This section determines the strain along [11-20] under uniaxial stress at which W4Se7S (P3m1) attains a density of 9.41 g/cm³, with a tolerance of 0.01 g/cm³. All runs use PBE+D3(BJ) in VASP 6.6.1. Calculations can be run only at the settings -3, -2, -1 and 0 %.

A first calculation at 0 % gives 9.35 g/cm³. At this stage the value is too low. Because stretching a crystal usually lowers its density, the search moves to −1 %. The result is 9.41 g/cm³. This meets the target of 9.41 g/cm³ within the tolerance. The search stops after two runs.